Searching crystals of space group P3m1 for a target mean nearest-neighbour distance

Which of 12 crystals of space group P3m1 has a mean nearest-neighbour distance of 2.562 Å, within 0.020 Å? We calculate the mean nearest-neighbour distance for one candidate at a time, using PBE+D3(BJ) in VASP 6.6.1.

The table below gives the known mean atomic mass of every candidate.

```
candidate,mean atomic mass (u)
Ga4TeSeS2,68.7
GaAlP2,39.7
Zn2SbI,94.9
TaMoSeS3,75.3
Pt2TeSeS2,110.1
ZrHf2Se5S,97.2
GaInO2,54.1
Ge2SeS3,53.4
Al3In3As2N4,52.6
ZrWTe2Se2,114.7
Bi3Te2Se,160.2
NbPI,83.6
```

For crystals of space group P3m1, earlier results show that the mean atomic mass and the mean nearest-neighbour distance mostly rise together. So a higher mean atomic mass points to a larger mean nearest-neighbour distance. I chose candidates with this in mind.

1. We start with Al3In3As2N4. The result is 2.161 Å.
2. The value is too low, so the next crystal needs a higher mean atomic mass. We try Pt2TeSeS2 (110.1 u) and get 2.495 Å.
3. From the last two results, a straight line suggests a mean atomic mass near 121.6 u. We take ZrWTe2Se2, whose mean atomic mass is 114.7 u. The result is 2.706 Å.

The closest result was Pt2TeSeS2's, at 2.495 Å. It is still outside the range where the wanted crystal should be. That range is 110.1 u to 114.7 u for the mean atomic mass, based on the results so far and the search rule. No untried candidate falls inside it, so the search ends here.